The question: which of 11 crystals of two elements has a density of 8.33 g/cm³, within 0.40 g/cm³? The density is calculated with r2SCAN in VASP, one candidate at a time.

We already know the mean atomic mass of every candidate. It is listed below:

| candidate | structure | mean atomic mass (u) |
|---|---|---|
| BaF2 | Pnma | 58.4 |
| Pb2S | antifluorite | 148.8 |
| LuHg | CsCl type | 187.8 |
| TiAl3 | R3m | 32.2 |
| PbO | wurtzite | 111.6 |
| InSe | P6/mmm | 96.9 |
| Ta3Si | Fm-3m | 142.7 |
| KCl | rock salt | 37.3 |
| CaO | R3m | 28.0 |
| TiH | zinc blende | 24.4 |
| BiTe | zinc blende | 168.3 |

The trend holds within crystals of two elements. Earlier results link a higher mean atomic mass to a higher density in most cases. So the mean atomic mass guides the choice.

Starting with LuHg, we obtain 13.09 g/cm³.

The last result is too high. So the next candidate has a lower mean atomic mass: PbO, at 111.6 u. It gives 8.63 g/cm³.

This is the crystal we were looking for. Its result matches the target, 8.33 g/cm³.